Goal: among 10 crystals that contain rhodium, find one with a maximum zone-centre phonon frequency without LO shift of 409 cm⁻¹ within 10 cm⁻¹. The maximum zone-centre phonon frequency without LO shift is computed with r2SCAN in VASP 6.6.1 for one candidate after another.

Earlier calculations give the volume per atom for each candidate, as follows.

| candidate | volume per atom (Å³) |
|---|---|
| Mn3RhN (Pm-3m) | 10.344 |
| RhB (NiAs type) | 10.121 |
| MgAlRh2 (Heusler) | 13.776 |
| RhSi (P2_13) | 12.859 |
| ThRh2 (P6_3/mmc) | 18.978 |
| TaRh (P4/mmm) | 15.675 |
| In2Rh (P4/mmm) | 21.202 |
| TiRh (CsCl type) | 14.815 |
| CuRh2Sn (Heusler) | 14.626 |
| Rh3Pb2Te2 (R-3m) | 22.069 |

Earlier results for crystals that contain rhodium show that those with a larger volume per atom mostly have a lower maximum zone-centre phonon frequency without LO shift. This relation guides the choice among the candidates. For Mn3RhN, the first candidate, I get 583 cm⁻¹. Since the result is above the target, I picked a crystal with a larger volume per atom: TiRh, at 14.815 Å³. It gives 192 cm⁻¹. A straight line through the last two results puts the target at a volume per atom of about 12.334 Å³. Of the remaining candidates, RhSi comes nearest (12.859 Å³), and it gives 359 cm⁻¹. I am closing this search without a match after three runs. To reach 409 cm⁻¹, the results and the search rule put the required volume per atom between 10.344 Å³ and 12.859 Å³, and I have no untried candidate in that interval. The nearest result came from RhSi, with 359 cm⁻¹.